The task is to find, among 10 crystals of three elements, a crystal with a bulk modulus of 190 GPa, within 9 GPa. Each candidate is calculated in turn with PBEsol in the unnamed code. For each candidate, the mean nearest-neighbour distance is known from earlier calculations and appears below.

| candidate | structure | mean nearest-neighbour distance (Å) |
|---|---|---|
| In2Ni3Sn | P-6m2 | 2.6029 |
| Al4GaCo5 | P4/mmm | 2.4455 |
| CaIn2O4 | spinel | 2.2022 |
| Ni3CuSn2 | P6/mmm | 2.5463 |
| TaMo3N4 | P-3m1 | 2.1559 |
| InCuSe2 | P-4m2 | 2.4506 |
| Al3Cu2Ru | P4/mmm | 2.5541 |
| NbMoN2 | P6_3/mmc | 2.1871 |
| TiTa3C4 | Pm-3m | 2.2039 |
| ZrTaSi2 | R-3m | 2.5854 |

For crystals of three elements, earlier results suggest a simple guide: a larger mean nearest-neighbour distance usually comes with a lower bulk modulus. The first candidate is ZrTaSi2, with a bulk modulus of 143 GPa. Since the result is below the target, we pick a crystal with a smaller mean nearest-neighbour distance, namely Ni3CuSn2 (2.5463 Å). It gives 133 GPa. With Ni3CuSn2, the result went the wrong way, so the mean nearest-neighbour distance clearly is not the whole story. We keep searching. Since the result is below the target, we pick a crystal with a smaller mean nearest-neighbour distance, namely InCuSe2 (2.4506 Å). It gives 64 GPa. Against expectation, InCuSe2 ends up further from the target. The mean nearest-neighbour distance is only part of the picture, and the search continues. With the result below the target, the next choice is TiTa3C4, which has a smaller mean nearest-neighbour distance of 2.2039 Å. Its result is 329 GPa. Too high. We move to Al4GaCo5, whose mean nearest-neighbour distance is larger at 2.4455 Å, and get 196 GPa. That lies close enough to 190 GPa, so this is the crystal the search was meant to find.